**Finding the crystal among tin-doped crystals with the wanted substitution energy**

Which of these 9 tin-doped crystals has a substitution energy of 1.78 eV, within 0.10 eV? We calculate the substitution energy one candidate at a time with r2SCAN+D3(BJ)-ATM in the unnamed plane-wave code.

We already have the change in volume per atom for all candidates from earlier work, as follows.

| candidate | crystal structure | defect | change in volume (%) |
|---|---|---|---|
| Ga2CuAsSe2 | I-4m2 | Sn-doped, cell of 54 atoms | 1.1 |
| LaVO4 | P2_1/c | Sn-doped, cell of 24 atoms | 3.0 |
| Sc4In3N7 | C2/m | Sn-doped, cell of 28 atoms | −0.3 |
| GaInN2 | Cm | Sn-doped, cell of 36 atoms | 2.3 |
| ZnGeSb2 | I-42d | Sn-doped, cell of 32 atoms | −0.1 |
| Mg2GeO4 | spinel | Sn-doped, cell of 56 atoms | 1.5 |
| Ga6In2Sb3As5 | P3m1 | Sn-doped, cell of 48 atoms | −0.3 |
| InSe | R3m | Sn-doped, cell of 28 atoms | 0.8 |
| SrSiO3 | cubic perovskite | Sn-doped, cell of 40 atoms | 4.4 |

Previous calculations on tin-doped crystals show a pattern: where the change in volume per atom is larger, the substitution energy is mostly higher as well. This steers our choice.

First up is Sn-doped InSe, with a substitution energy of 1.55 eV.

The value is too low, so we went for Sn-doped Ga2CuAsSe2, which has a larger change in volume per atom of 1.1 %. It gives 1.73 eV.

This crystal meets the target of 1.78 eV, which completes the search.